### Finding the pressure that gives Li2CuAgS2 (P-6m2) a chosen mean nearest-neighbour distance

Which pressure yields a mean nearest-neighbour distance of 2.4182 Å (within 0.0030 Å) for Li2CuAgS2 (P-6m2)? We answer with LDA calculations in GPAW. Runs are possible at 0, 4, 8 and 12 GPa, and at no other setting.

At 8 GPa, the first calculation yields 2.4353 Å. The current result is too high. We use the fact that pressure usually brings the atoms closer together and choose 12 GPa as the next setting. This run gives 2.4171 Å. We accept this result, since it falls within the tolerance around the target 2.4182 Å. The search ends after two runs.